This section seeks, among 11 point defects in crystals that contain selenium, a crystal whose change in volume per atom equals 1.6 % to within 0.1 %, with each candidate calculated in turn using PET-OMat-S+D3(BJ) as implemented in UPET 0.3.1.

The table below gives the distance to the site's neighbours of the candidates, taken from earlier calculations.

\begin{tabular}{lrrr}
\hline
candidate & crystal structure & defect & mean distance to neighbours (Å) \\
\hline
Ga4TeSe2S & P3m1 & N-doped, cell of 32 atoms & 1.96 \\
WMoSe4 & Pmmn & 12.5\% Bi & 2.88 \\
Sb2SeSI2 & Pmc2\_1 & Bi-doped, cell of 24 atoms & 2.99 \\
MoSe2 & P6\_3/mmc & Si-doped, cell of 24 atoms & 2.51 \\
MgZnSe2 & P3m1 & Sb-doped, cell of 36 atoms & 2.60 \\
ZrSn3Se4S4 & P3m1 & Cl-doped, cell of 36 atoms & 2.78 \\
Mo4SeS7 & Cm & 7.14\% Cl & 2.46 \\
Sb2Te2Se & R-3m & 3.85\% Ti & 2.71 \\
Ga3InTe2Se2 & P3m1 & 11.1\% Sn & 2.65 \\
GaIn3Te2Se2 & P3m1 & 16.7\% Hg & 2.81 \\
Ga4TeSe3 & P3m1 & Bi-doped, cell of 32 atoms & 2.74 \\
\hline
\end{tabular}

Earlier results for point defects in crystals that contain selenium show that those with a larger distance to the site's neighbours mostly have a larger change in volume per atom, and this trend guides the choice of candidates.

The first candidate is Mo4SeS7 with 7.14% Cl, and its change in volume per atom is calculated to be 0.1 %. The result is too low, so a candidate with a larger distance to the site's neighbours is needed, and Sb2Te2Se with 3.85% Ti, at 2.71 Å, gives −0.2 %. Against the rule of thumb, Sb2Te2Se with 3.85% Ti takes the value further from the target, so the distance to the site's neighbours evidently does not decide the outcome on its own. The search goes on from here. Because the value is below the target, Bi-doped Sb2SeSI2 is tried next, since its distance to the site's neighbours of 2.99 Å is larger. It returns 1.6 %. This crystal is therefore the one that was sought, and the search ends here.